Suppose we want the maximum zone-centre vibration frequency of CdCu2SnSe4 (I-42m) to be 222.62 cm⁻¹, give or take 6.00 cm⁻¹. What share of Se replaced by S is needed? Calculations with PBEsol, using the unnamed code, will tell us. Only the following settings are available for the runs: 0, 25, 50, 75 and 100 %.

We begin at 75 %, which gives 328.18 cm⁻¹. We are above the target, and we cannot tell from one result which way to go. A run at 50 % gives 307.36 cm⁻¹.

The last step went the right way but not far enough, so we go further, to 25 %. This gives 305.00 cm⁻¹. That step was in the right direction but fell short, so we continue to 0 %, which gives 224.40 cm⁻¹. At 0 % the result is 224.40 cm⁻¹, which meets the target of 222.62 cm⁻¹. It took four runs.

Here, in order, is the full list of runs that we have just worked through.

\begin{tabular}{lr}
\hline
share replaced (\%) & max. vibration at Γ (cm⁻¹) \\
\hline
75 & 328.18 \\
50 & 307.36 \\
25 & 305.00 \\
0 & 224.40 \\
\hline
\end{tabular}